We wanted to find the strain along [0001] under uniaxial stress at which the volume per atom of AlGa2InSe6 (R3) came to 22.050 Å³, within 0.020 Å³, and answered this with PET-MAD-S 1.6 calculations in UPET 0.3.1. The available settings were -3, -2, -1 and 0 %, and no calculations were made between or beyond them.

We began at 0 % and obtained 22.285 Å³.

Given a value that was too high, and given that stretching a crystal usually gives it more volume, the search moved to -1 %. The calculation returned 22.171 Å³.

According to a straight line through the two latest points, the target lay near -2.1 %. A run at -2 %, as close to this as possible, gave 22.062 Å³.

This fell within the tolerance, so the search was complete after three runs.